Selection from crystals that contain indium by Young's modulus

Candidates: 15 crystals that contain indium. Target: a Young's modulus of 253 GPa, within 10 GPa. Method PET-MAD-S 1.6, code UPET, one candidate per run.

The table lists the formation energy of every candidate, taken from earlier calculations.

| candidate | structure | formation energy (eV/atom) |
|---|---|---|
| AlGa5InSb7 | R3m | -0.23 |
| AlIn4Sb5 | R3m | -0.23 |
| Sc5InN6 | P4/mmm | -1.84 |
| AlInSbP | Pm | -0.31 |
| Sc6AlIn3N10 | Pm | -1.42 |
| AlInS3 | R32 | -0.97 |
| TiInN2 | P4/mmm | -0.70 |
| Ga2In2SbAsP2 | P1 | -0.33 |
| Ga2InSbAsP | Pmm2 | -0.32 |
| In6PN5 | Cm | -0.08 |
| Ga2InBi2P | I-4m2 | -0.07 |
| Sc3Ga2InN6 | P2/m | -1.11 |
| AlIn4N5 | R3m | -0.34 |
| InPt6As | P4/mmm | -0.23 |
| In2BAsP2 | Cm | -0.14 |

Trend from earlier results, limited to crystals that contain indium: higher formation energy, mostly lower Young's modulus. Candidates are picked accordingly.

The search starts with Ga2InSbAsP, which gives 83 GPa. The value is below the target, so AlInS3 comes next. Its formation energy, -0.97 eV/atom, is lower, and its result is 105 GPa. Since the value is below the target, a candidate with a lower formation energy follows: Sc5InN6, at -1.84 eV/atom. Result: 356 GPa. From the last two points, a linear estimate points to a formation energy of roughly -1.48 eV/atom. Sc6AlIn3N10, with -1.42 eV/atom, is the nearest candidate left. Its result is 323 GPa. To bring the value down, Sc3Ga2InN6 is taken next, with a higher formation energy of -1.11 eV/atom. It gives 313 GPa. Outcome: none. Interval for the formation energy, from the results and the search rule: -1.11 eV/atom to -0.97 eV/atom. Untried candidates in that interval: none. Closest result: Sc3Ga2InN6, 313 GPa.